Among 10 crystals of three elements, I looked for one with a Fermi velocity of 8.206 ×10⁵ m/s to within 0.300 ×10⁵ m/s. The calculations were done with PBE+D3 in CP2K 2026.2, one candidate at a time. The table below lists the mean nearest-neighbour distance for each candidate, taken from earlier calculations.

| candidate | structure | mean nearest-neighbour distance (Å) |
|---|---|---|
| MgAuSn | half-Heusler | 2.81 |
| AlAgTe2 | Amm2 | 2.78 |
| AuSbS2 | C2/m | 2.62 |
| ZnAlC | half-Heusler | 2.28 |
| Cu2IN | C2 | 2.05 |
| Cu2SeBr | R3m | 2.36 |
| Ag2SeS | R-3m | 2.65 |
| In2AsN | P3m1 | 2.32 |
| LiAlAg2 | Heusler | 2.70 |
| LiSiGe | R3m | 2.51 |

What helps here is that, for crystals of three elements, earlier results show a larger mean nearest-neighbour distance mostly going with a higher Fermi velocity. I picked candidates on that basis.

The first calculation, for Cu2SeBr, gave 3.722 ×10⁵ m/s. That is too low, so the next candidate has a larger mean nearest-neighbour distance: AlAgTe2, with 2.78 Å. It gave 9.188 ×10⁵ m/s. From the two latest results, a straight line suggests a mean nearest-neighbour distance of roughly 2.70 Å. Among the remaining candidates, LiAlAg2 is closest with 2.70 Å. Its result was 12.451 ×10⁵ m/s. The result for LiAlAg2 did not follow the rule of thumb and moved away from the target. The mean nearest-neighbour distance is clearly not the only thing that matters, so I kept going. Since the result is above the target, I moved to a smaller mean nearest-neighbour distance and took LiSiGe (2.51 Å), which gave 7.703 ×10⁵ m/s. A linear estimate from the last two results points to a mean nearest-neighbour distance of about 2.53 Å. I took AuSbS2, the nearest of those left with 2.62 Å, and got 8.375 ×10⁵ m/s. That matches the target of 8.206 ×10⁵ m/s within the tolerance, so this is the crystal I was looking for. It took five runs to find it.